The task: find, among 15 crystals that contain oxygen, a crystal whose band gap is 1.44 eV, within 0.20 eV. Each candidate gets its own LDA calculation in CP2K.

We already know the mean atomic mass of every candidate, as the table shows.

| candidate | structure | mean atomic mass (u) |
|---|---|---|
| LaYGa2O6 | P4/mmm | 46.3 |
| Y2O3 | P2_1/m | 45.2 |
| ZrSO | P2_13 | 46.4 |
| NaLa2FeO6 | R-3 | 45.3 |
| LaAlO3 | R-3c | 42.8 |
| Zr2TiSi3O12 | P2 | 28.1 |
| Ti2N2O | I4/mmm | 27.9 |
| BiO2 | P4_2/mnm | 80.3 |
| Al2CdSnO6 | P-6m2 | 38.1 |
| TiO2 | fluorite | 26.6 |
| Ag2BiPO6 | R3 | 55.2 |
| SiO2 | Pa-3 | 20.0 |
| NaCoO2 | R-3m | 28.5 |
| ScAl3O6 | Cm | 22.2 |
| InAg3O2 | Cmce | 78.4 |

Among crystals that contain oxygen, a higher mean atomic mass mostly goes with a smaller band gap, according to earlier results. This guides our next pick. We begin the search with Zr2TiSi3O12 and obtain 4.18 eV. That is too high, so we turn to a crystal with a higher mean atomic mass: Ag2BiPO6, with 55.2 u. It gives 0.00 eV. A linear estimate from the last two results points to a mean atomic mass of about 45.9 u. We take LaYGa2O6, at 46.3 u the closest remaining candidate, and obtain 2.88 eV. We fit a straight line to the last two results and read off a mean atomic mass of about 50.8 u. Next is ZrSO, whose mean atomic mass of 46.4 u is closest. It gives 2.31 eV. The four runs do not produce a match. We expect the wanted crystal to have a mean atomic mass between 46.4 u and 55.2 u, based on the results so far and the guiding rule, yet no untried candidate falls between these values. The closest result remains 2.31 eV, for ZrSO.